The question here concerns VGa (Cmcm): what biaxial strain in the (001) plane brings its in-plane stress to 2.8 GPa, give or take 0.4 GPa? Calculations with PBEsol, carried out in the unnamed code, provide the answer. Runs can be made at -1.5, -0.75, +0.75 and +1.5 %, but not at values in between or beyond these.

A first calculation at +0.75 % returns 1.7 GPa.

The result up to this point is too low. It is known that more stretching needs more tensile stress, so the setting has to be shifted accordingly, and with +1.5 % the calculation gives 3.0 GPa.

That is within the tolerance around the target of 2.8 GPa, which brings the search to an end.

An interpolation between the runs places the setting for exactly 2.8 GPa at about +1.385 %.